The aim is to establish, by PET-OMAD-S calculations in UPET 0.3.1, the pressure at which the volume per atom of PdTe (NiAs type) equals 21.05 Å³ to within 0.04 Å³. For this study, calculations are possible at 0, 1, 2 and 3 GPa and at no other setting.

The initial run was made at 3 GPa and gave 20.60 Å³. It is known that pressure lowers the volume per atom. As the present value is too low, the next run uses 1 GPa, which returns 20.95 Å³. On a linear estimate the target lies at roughly 0.4 GPa, so the next run was at 0 GPa. It gives 21.14 Å³. The target of 21.05 Å³ falls between the results for the neighbouring settings 0 GPa and 1 GPa. Neither is within tolerance, so the search closes with no setting found. The best available is 0 GPa at 21.14 Å³, and a straight-line estimate puts the target near 0.5 GPa.